**Selection of a crystal with a given maximum atomic spin moment from crystals that contain platinum**

Sought is a crystal among 14 crystals that contain platinum whose maximum atomic spin moment is 3.16 μB (within 0.09 μB). Candidates are calculated one after the other with PBEsol, using FLEUR MaX-R8.1. The crystal structures had been relaxed with PBE before these calculations.

For reference, density of states near the Fermi level is listed below for all candidates, taken from calculations made earlier.

```
candidate   structure  DOS within 0.2 eV of the Fermi level (states/eV per atom)
FeNiPt2        P4/mmm                                                      0.828
FeNi6Pt        P4/mmm                                                      1.268
GaFeNiPt        F-43m                                                      0.994
FePt           P4/mmm                                                      0.678
CoNi2Pt          C2/m                                                      1.296
GdAgHgPt        F-43m                                                      0.578
AlCoCuPt         P4mm                                                      0.837
Co2PtRh          R-3m                                                      1.248
CoPt           P4/mmm                                                      1.167
MnFeNi4Pt2       C2/m                                                      0.735
FePt             R-3m                                                      0.836
Fe2NiPt          P2/m                                                      0.889
CrFeNi3Pt3      P-4m2                                                      1.168
Ni3Pt            P2/m                                                      1.436
```

Earlier results for crystals that contain platinum show that those with a higher density of states near the Fermi level mostly have a smaller maximum atomic spin moment. This was used to guide the choice of candidates.

First, AlCoCuPt is tried, giving 1.05 μB.

Too low a value is found, so the search moves to a lower density of states near the Fermi level. For GdAgHgPt, with 0.578 states/eV per atom, 6.97 μB is obtained.

Following a straight line through the last two results, a density of states near the Fermi level of about 0.745 states/eV per atom should fit. MnFeNi4Pt2, with 0.735 states/eV per atom, is the nearest remaining and gives 3.40 μB.

With the result above the target, FeNiPt2 is calculated next, as its density of states near the Fermi level of 0.828 states/eV per atom is higher. This yields 3.21 μB.

This crystal matches the target of 3.16 μB within the tolerance and is taken as the result of the search.